Calculations with r2SCAN in VASP are used to find the strain along [0001] under uniaxial stress at which the volume per atom of MgZnO2 (P3m1) comes to 11.89 Å³, allowing a deviation of 0.01 Å³. It should be understood that results can be obtained solely at 0, +1.5, +3 and +4.5 %.

The initial run is made at 0 %. It gives 11.82 Å³. At this stage the result is too low. It is known that stretching a crystal usually gives it more volume, and the search therefore moves to +3 %, where the value is 11.95 Å³. A linear estimate from the last two results places the target near +1.6 %. The run is therefore made at +1.5 %, the closest setting available, and yields 11.89 Å³. This value lies within the tolerance, so no further runs are needed.